# The biaxial strain in the (001) plane that gives PtS (P4_2/mmc) a chosen mean nearest-neighbour distance

At which biaxial strain in the (001) plane does PtS (P4_2/mmc) have a mean nearest-neighbour distance of 2.324 Å, to within 0.001 Å? We address this with PBEsol calculations in ABINIT. The set of possible settings was limited to -2, -1, 0, +1 and +2 %.

The first run, at 0 %, gives 2.315 Å. The value obtained so far is too low. Since stretching a crystal usually moves its atoms apart, the search moves to +1 %. This run gives 2.320 Å.

By a linear estimate, the target lies at roughly +1.8 %. The run is made at +2 %, the nearest available setting. It returns 2.325 Å. The tolerance is met, and the search stops after three runs.